**Picking a crystal by its ionisation energy from sheets that contain molybdenum**

The task is to find, among 8 sheets that contain molybdenum, a crystal whose ionisation energy is 5.14 eV within 0.02 eV. I run LDA in Quantum ESPRESSO 7.5 for one candidate after another. The crystal structures come from an earlier relaxation with r2SCAN+D3(BJ). From earlier calculations I already know the band gap of every candidate:

| candidate | form | band gap (eV) |
|---|---|---|
| WMoTe2S2 | single layer | 1.3 |
| MoSe2 | 3 layers | 1.0 |
| Mo2TeSe2S | 2 layers | 1.2 |
| MoTeSe | 4 layers | 0.4 |
| MoS2 | 5 layers | 0.9 |
| ZrMo2O8 | 2 layers | 3.2 |
| WMoSe2S2 | single layer | 1.6 |
| MoSeS | 2 layers | 1.2 |

Earlier results for sheets that contain molybdenum show that those with a larger band gap mostly have a higher ionisation energy. I use this to choose the next candidate.

1. My first calculation is for Mo2TeSe2S, which gives 5.50 eV.
2. Too high. The next candidate should have a smaller band gap, so I pick MoSe2 (1.0 eV), which gives 5.28 eV.
3. I draw a straight line through the last two points and read off a band gap of about 0.9 eV. Among those left, MoS2 (0.9 eV) is nearest, and I get 5.51 eV.
4. This does not follow the rule of thumb: the result for MoS2 is further from the target. So band gap is not everything, and the search goes on. Since the value is too high, I move to MoTeSe, whose band gap is smaller at 0.4 eV. The result is 5.13 eV.

With this result I have found the crystal I was looking for.